Question: which of 14 crystals of space group I-4m2 reaches a bulk modulus of 208 GPa, within 6 GPa? Candidates are taken one by one and calculated with PET-OMAD-S in UPET. The mean nearest-neighbour distance of each candidate is known from earlier calculations:

```
candidate  mean nearest-neighbour distance (Å)
NbWMo2Si8                               2.6120
Ge3Sn5C2                                2.4307
TaSi2C3                                 1.9355
Al2InSbP2                               2.4692
Si5Ge                                   2.3606
WMoC                                    2.0647
In3SbP2                                 2.6063
Ga2BSbAs2                               2.3400
Si9C                                    2.2391
In3Sb2As                                2.7414
Mg5Se2S3                                2.4861
Mg5TeSe4                                2.5982
Lu2VAsO8                                1.8074
Zn2CdS3                                 2.3600
```

To choose among the candidates, we use what earlier results show for crystals of space group I-4m2: a larger mean nearest-neighbour distance mostly comes with a lower bulk modulus. Candidate 1 is Mg5Se2S3. The calculation gives 52 GPa. That is below the target, so the next candidate has a smaller mean nearest-neighbour distance: TaSi2C3, at 1.9355 Å. It gives 207 GPa. The result is within the tolerance. This is the crystal we were searching for.